## Target minimum optical phonon frequency of ScInN2 (R-3m): search over biaxial strain in the (0001) plane

Runs with PBEsol in VASP 6.6.1 determine at which biaxial strain in the (0001) plane the minimum optical phonon frequency of ScInN2 (R-3m) comes to 140.7 cm⁻¹, within 0.5 cm⁻¹. The available settings are limited to -3.6, -2.4, -1.2 and 0 %.

At 0 % the result is 133.3 cm⁻¹. Because the first run, at the end of the range, already came out too low, the search moves to the remaining side and continues with −2.4 %: 140.6 cm⁻¹. That is close enough to the target, so the search stops here.